The task is to pick, from 13 films that contain silver, a crystal whose work function is 4.05 eV, within 0.07 eV. The work function is computed with PBEsol in the unnamed plane-wave code, one candidate after another.

The table below lists the mean nearest-neighbour distance of each candidate, as known from earlier calculations.

```
candidate           crystal structure                     film  mean nearest-neighbour distance (Å)
Ag6TeO6(11-20)                    R-3                    5.1 Å                                2.044
Ag2Mo3(100)                      C2/m                    6.8 Å                                2.549
CoCu2Ag(11-20)                   P3m1                    3.9 Å                                2.419
TiAl2Ag(110)                   P4/mmm                    8.1 Å                                2.747
Al3Ag(11-20)                    P-6m2                   13.0 Å                                2.743
CuAg2Sn(100)                   Pmn2_1                    9.2 Å                                2.764
AlCu4Ag2Sn(100)                     –   9 Å, Al at the surface                                2.596
Th2Ag(101)                     I4/mcm                    6.8 Å                                3.047
Al3Cu3Ag(11-20)                   R3m                    6.9 Å                                2.542
Ba2CoAg2Se2O2(100)             I4/mmm                    8.1 Å                                2.354
Nb5Cd9Ag6(111)                      –  12 Å, Ag at the surface                                2.902
LaAg2(110)                       Imma                    8.0 Å                                2.865
CsAgF3(100)                    I4/mcm                    6.3 Å                                2.212
```

In films that contain silver, the mean nearest-neighbour distance and work function have tended to move in opposite directions in earlier results: a larger mean nearest-neighbour distance mostly means a smaller work function. That guides the search.

1. Starting with Th2Ag(101), the calculated work function is 3.39 eV.
2. The value is below the target. A crystal with a smaller mean nearest-neighbour distance is needed, so I took CuAg2Sn(100) (mean nearest-neighbour distance of 2.764 Å), and it gives 4.57 eV.
3. From a straight line through the two most recent results, the target should sit at a mean nearest-neighbour distance of about 2.889 Å. The best match left is Nb5Cd9Ag6(111) at 2.902 Å, giving 4.32 eV.

At this point there is nothing left to try. The rule we used, together with the values already in hand, puts the mean nearest-neighbour distance of the wanted crystal between 2.902 Å and 3.047 Å, with 4.05 eV as the aim. None of the untried candidates has a value in that range. For reference, Nb5Cd9Ag6(111) came closest at 4.32 eV.